Selecting from crystals of three elements by volume per atom

Among 9 crystals of three elements, which one has a volume per atom of 31.0 Å³ (within 0.7 Å³)? We compute candidates singly with vdW-DF-C09 in SIESTA.

Each candidate comes with a known mean atomic mass, listed below.

```
candidate          mean atomic mass (u)
ZrTiSe4 (P2/m)                     75.8
MnAlCu2 (Heusler)                  52.3
ZrHfSe4 (P-4m2)                    97.6
Al3PN2 (P3m1)                      23.3
AlBP2 (P-4m2)                      24.9
Sn5Te4S (I4/mmm)                  113.6
Hf3Ge3N8 (R3)                      61.8
NaBrF6 (R-3)                       27.1
CsBiSe2 (R-3m)                    125.0
```

For crystals of three elements, earlier results link a higher mean atomic mass mostly to a larger volume per atom. We pick candidates with this in mind. First we compute Al3PN2 and find a volume per atom of 13.4 Å³. Too low, so we turn to a higher mean atomic mass and pick Sn5Te4S (113.6 u). The result is 30.6 Å³. This meets the target 31.0 Å³, so this crystal is the one we look for. The search ends after two runs.